The task is to find the pressure at which the mean nearest-neighbour distance of WMoTeSe3 (P3m1) reaches 2.556 Å, to within 0.001 Å. Calculations with PBE+D3(BJ) in GPAW 26.7.0 are used to answer it. Runs are limited to 0, 1.5, 3 and 4.5 GPa, and no intermediate settings are available.

At 0 GPa the result is 2.563 Å. It is known that pressure usually brings the atoms closer together. As the present value is too high, the next run uses 1.5 GPa, which returns 2.556 Å. The result is within tolerance of the target of 2.556 Å, and the search closes here.